A screen of crystals of space group R3m by minimum direct gap

We looked among 14 crystals of space group R3m for one whose minimum direct gap came to 2.2 eV, within 0.1 eV, calculating one candidate after another with r2SCAN+D3(BJ) in VASP 6.6.1.

The table below shows the volume per atom for every candidate, taken from earlier calculations.

| candidate | volume per atom (Å³) |
|---|---|
| AlInSbP | 27.1 |
| GaS | 21.4 |
| AlIn3As4 | 26.6 |
| CdSnS2 | 27.5 |
| SiP | 20.3 |
| Mg2PCl | 24.4 |
| KNO3 | 14.4 |
| Bi4Te3O3 | 24.2 |
| MgAlInO4 | 11.0 |
| AgGaS2 | 18.7 |
| Ga5As2P3 | 20.9 |
| SnPbAs2 | 33.6 |
| AlGaO3 | 10.0 |
| GaInTe2 | 33.1 |

Among crystals of space group R3m, a larger volume per atom had mostly gone together with a smaller minimum direct gap in earlier results. The search made use of this.

First came AlIn3As4, and its minimum direct gap turned out to be 0.6 eV. With the result too low, the next pick was KNO3, whose volume per atom was smaller at 14.4 Å³. It gave 3.5 eV. Joining the last two results with a straight line suggested a volume per atom near 19.9 Å³. SiP, at 20.3 Å³, was the nearest remaining choice and gave 2.2 eV. With that result, the search had found its crystal after three runs.